At what biaxial strain in the (111) plane does the mean nearest-neighbour distance of CdS (zinc blende) come to 2.537 Å, within 0.001 Å? This is settled by calculations with PET-MAD-S 1.6 in UPET. Runs could be performed at -2.25, -1.5, -0.75 and 0 % and at no other settings.

Starting at 0 %, the result is 2.544 Å. It is known that stretching a crystal usually moves its atoms apart. As the current value is too high, the next run uses -0.75 % and gives 2.537 Å. The result meets the target of 2.537 Å within the tolerance, so the search stops here.